The aim here is to find the biaxial strain in the (100) plane that gives NbPd3 (I4/mmm) a density of 11.250 g/cm³, within 0.010 g/cm³. I ran the calculations with r2SCAN in VASP. The available settings are -1.6, -0.8, 0, +0.8 and +1.6 %. No runs are possible between or beyond these values.

My first run was at -1.6 %. It gave 11.318 g/cm³.

At this point the result was too high. It is known that stretching a crystal usually lowers its density, and that told me which side to search on. The next setting was 0 %, with a result of 11.181 g/cm³.

The last two runs put the target at about -0.81 % on a straight line. At -0.8 %, the nearest available setting, I got 11.248 g/cm³.

This run meets the target. The answer is -0.8 %, with 11.248 g/cm³, found in three runs.